To determine the pressure that gives NiSi (Pnma) a volume per atom of 11.301 Å³ (within 0.030 Å³), I performed calculations with PET-MAD-S 1.6 in UPET 0.3.1. Calculations are available only at the following settings: 0, 2.5, 5 and 10 GPa.

A first calculation at 5 GPa yields 11.585 Å³.

It is known that pressure lowers the volume per atom. With the current value too high, this points me towards 10 GPa, where the result is 11.281 Å³.

This lies within the tolerance of the target, so I end the search here, after two runs.

An interpolation between the runs puts the setting for exactly 11.301 Å³ at roughly 9.67 GPa.